## Finding a crystal with a chosen heat capacity at 300 K among crystals of space group Pm-3m

Here 12 crystals of space group Pm-3m are checked one at a time for a heat capacity at 300 K of 26.0 J/(K·mol of atoms), to within 0.2 J/(K·mol of atoms), using PBEsol in VASP.

Earlier calculations give the mean nearest-neighbour distance for each candidate:

```
candidate,mean nearest-neighbour distance (Å)
Y4P3S,2.7833
Sc3InB,2.5111
Sc4Bi3Sb,2.9550
ZrTa3C4,2.2464
Ca3PbTe4,3.1765
CdNi3C,2.0634
Y4SeS3,2.7599
SrCa3Se4,2.9845
ScHf3N4,2.2403
Mg3CdO4,2.1977
Cs3RbCl4,3.4142
Zr3TiC4,2.2969
```

The choice is guided by earlier results for crystals of space group Pm-3m. There, crystals with a larger mean nearest-neighbour distance mostly had a higher heat capacity at 300 K.

1. The search opens with Sc3InB, whose heat capacity at 300 K is 23.0 J/(K·mol of atoms).
2. The value falls short, so we pick SrCa3Se4, with a larger mean nearest-neighbour distance of 2.9845 Å. Its result is 24.4 J/(K·mol of atoms).
3. That is too low, so next is a crystal with a larger mean nearest-neighbour distance. This is Ca3PbTe4, at 3.1765 Å, and it gives 24.9 J/(K·mol of atoms).
4. The last result sits below the target. Next comes Cs3RbCl4, with its larger mean nearest-neighbour distance of 3.4142 Å, and it gives 26.0 J/(K·mol of atoms).

This is the one. No further candidates are needed.